## Minimum direct gap of NaLiS2 (P3m1) as a function of biaxial strain in the (0001) plane

This section determines the biaxial strain in the (0001) plane at which the minimum direct gap of NaLiS2 (P3m1) reaches 1.142 eV, within 0.009 eV. The question is answered by calculations with PBE+D3(BJ) in VASP 6.6.1. The atomic positions and cell shapes were taken from earlier relaxations carried out with PBEsol. Only the settings -1.5, -0.75, 0, +0.75 and +1.5 % are accessible to calculation.

The first run, at 0 %, gives 1.236 eV. As the value is too high and the direction of change is not yet known, a second run at -0.75 % is performed, with a result of 1.188 eV. According to a linear estimate from the last two runs, the target lies at about -1.47 %. The calculation is carried out at -1.5 %, the nearest available setting, and produces 1.136 eV. The target is thereby reached within the tolerance, and the search closes after three runs.